**Which strain along [11-20] under uniaxial stress gives RuMo (WC type) the right Fermi velocity**

So, for RuMo (WC type): which strain along [11-20] under uniaxial stress brings its Fermi velocity to 5.472 ×10⁵ m/s, to within 0.020 ×10⁵ m/s? We'll work it out with r2SCAN, using Quantum ESPRESSO 7.5. The structures themselves were relaxed beforehand with PBEsol. The runs are limited to -2, -1, 0, +1 and +2 %, with nothing in between.

We start at 0 % and get 5.328 ×10⁵ m/s. That's too low, and from one run we can't tell which way to go, so we try −2 %. It gives 5.471 ×10⁵ m/s. This result meets the target within the tolerance, and with two runs made, we're finished.